Matching a set product of resistivity and mean free path within crystals of space group P4/nmm

Among 9 crystals of space group P4/nmm, a product of resistivity and mean free path of 19.04 ×10⁻¹⁶ Ω m² (tolerance 0.40 ×10⁻¹⁶ Ω m²) is sought. Each candidate is calculated in turn with PBEsol using the unnamed code. Earlier calculations give the volume per atom of each candidate:

```
candidate  volume per atom (Å³)
NaMgGe                   23.339
MoSiAs                   15.079
MgAu                     18.046
TaVGe                    14.909
TiCd                     18.184
ZrTaN                    14.163
NaSiSn                   26.118
TaAu                     17.198
HfTiGe                   17.779
```

Earlier results for crystals of space group P4/nmm show that those with a larger volume per atom mostly have a larger product of resistivity and mean free path. This guides the choice. For TaAu, the first candidate, the product of resistivity and mean free path comes out as 9.69 ×10⁻¹⁶ Ω m². The value is below the target, so NaMgGe comes next. Its volume per atom, 23.339 Å³, is larger, and its result is 18.79 ×10⁻¹⁶ Ω m². This is the crystal that was looked for, after two runs.